The target is a substitution energy of 7.833 eV ± 0.100 eV. Among 11 gold-doped crystals, candidates are calculated one by one using PBEsol (VASP).

Previously calculated distances to the site's neighbours for all candidates are as follows.

```
candidate,crystal structure,defect,mean distance to neighbours (Å)
CoNi3Si8,Pm-3m,"Au-doped, cell of 24 atoms",2.492
Na3In2Ag,Fd-3m,"Au-doped, cell of 24 atoms",2.903
ScPtSb,half-Heusler,"Au-doped, cell of 24 atoms",2.789
MgO,rock salt,"Au-doped, cell of 32 atoms",2.264
CoNiSi4,R-3m,"Au-doped, cell of 24 atoms",2.494
Mg2AsI,P3m1,"Au-doped, −0.75% biaxial strain in the (0001) plane, cell of 36 atoms",2.523
FeAl2O4,spinel,"Au-doped, cell of 28 atoms",2.146
AgW4,I4/mmm,"Au-doped, cell of 25 atoms",2.960
Zr2Rh,I4/mcm,"Au-doped, cell of 24 atoms",2.826
CdHgSeS,R3m,"Au-doped, cell of 28 atoms",2.516
Al2CoAg,P4/mmm,"Au-doped, −3% biaxial strain in the (001) plane, cell of 32 atoms",2.819
```

Candidates are ordered using a trend found earlier for gold-doped crystals, in which a larger distance to the site's neighbours mostly goes with a lower substitution energy.

The search starts with Au-doped AgW4: -0.765 eV. The value falls short of the target. Au-doped MgO, whose distance to the site's neighbours is smaller at 2.264 Å, is calculated next. It gives 7.849 eV. As this result lies within tolerance of the target value, this crystal is the one sought.